# Band gap of ZrGeO4 (I4_1/a) as a function of biaxial strain in the (001) plane

At which biaxial strain in the (001) plane does the band gap of ZrGeO4 (I4_1/a) come to 3.330 eV, within a tolerance of 0.050 eV? This is established through calculations with PBEsol using the unnamed code. Calculations can be performed only at the following settings: 0, +1.5, +3 and +4.5 %.

The search begins at 0 %, where the result is 3.911 eV. The search began at the edge of the range of settings, where the computed value proved too high. All remaining candidates lie on a single side, and among them +3 % is examined next, with a result of 3.432 eV.

Since the previous change was in the right direction but too small, the setting is advanced to +4.5 %, where the result is 3.193 eV. The settings +3 % and +4.5 % are adjacent among those available, and the target of 3.330 eV lies between their results, yet neither result falls within the tolerance. The closer of the two is +3 %, with 3.432 eV. Linear interpolation between the two results places the target at about +3.6 %.

The runs described above are listed in the following table in the order in which they were carried out.

```
strain (%),band gap (eV)
0,3.911
3,3.432
4.5,3.193
```